# Selecting one of the crystals that contain lithium by its elastic constant C44

Calculations with SevenNet-l3i5 in SevenNet 0.13.0 search 10 crystals that contain lithium for an elastic constant C44 of 66.2 GPa, within 2.0 GPa. One candidate is calculated at a time. The table lists the candidates with their volume per atom. The values come from earlier calculations.

| candidate | volume per atom (Å³) |
|---|---|
| Li4CuAgSb2 (R3m) | 17.20 |
| NaLiSe (half-Heusler) | 22.77 |
| LiAlFe4Se8 (F-43m) | 19.35 |
| CaLiAlCu (F-43m) | 18.11 |
| LiAu3O2 (R-3m) | 16.27 |
| CsLiWO4 (F-43m) | 22.85 |
| LiOsO3 (R-3c) | 10.13 |
| LiAlO2 (R-3m) | 8.30 |
| Sr3LiTaO6 (R-3c) | 14.53 |
| LiLaTi2O6 (P4/mmm) | 11.85 |

Earlier results for crystals that contain lithium suggest a rule. A larger volume per atom mostly comes with a lower elastic constant C44. Candidates were chosen with this in mind.

The search starts with LiOsO3. The result is 93.9 GPa.

This is too high. A crystal with a larger volume per atom is next. This is Sr3LiTaO6, with a volume per atom of 14.53 Å³. It gives 42.9 GPa.

From the last two results, a linear estimate gives a volume per atom of about 12.52 Å³. The next candidate is LiLaTi2O6, with 11.85 Å³. It gives 67.0 GPa.

The crystal meets the condition. The search took three runs.